Which biaxial strain in the (0001) plane gives SnSb2Te2S2 (R3m) an in-plane stress of 0.76 GPa, within 0.20 GPa? We address this with rev-vdW-DF2 calculations in VASP. Calculations are available only at -2.4, -1.2, +1.2 and +2.4 %.

We start at -1.2 %. This gives -0.95 GPa. The result to date is too low. The next step follows from the fact that more stretching needs more tensile stress. Setting +2.4 % gives 1.71 GPa. The last two runs define a straight line. This line meets the target at about +1.1 %. We use +1.2 %, the nearest available setting, and obtain 0.89 GPa. It matches 0.76 GPa within the tolerance. The search ends after three runs.